# Band gap of ZnS (P6_3mc) as a function of thickness of a film with (11-20) faces

For ZnS (P6_3mc), which thickness of a film with (11-20) faces gives a band gap of 2.639 eV? Within 0.020 eV is close enough. Calculations with PBE in VASP 6.6.1 will tell. The available settings are 3.8, 5.8, 7.7 and 9.6 Å. No others can be run.

A first calculation at 3.8 Å gives 3.001 eV. Starting at an extreme setting gave a value that was too high. Only one direction is now open. The next run uses 7.7 Å and returns 2.581 eV. Somewhere between 3.8 Å and 7.7 Å the target is reached. The next run, at 5.8 Å, gives 2.635 eV. That is close enough to 2.639 eV. The search stops after three runs.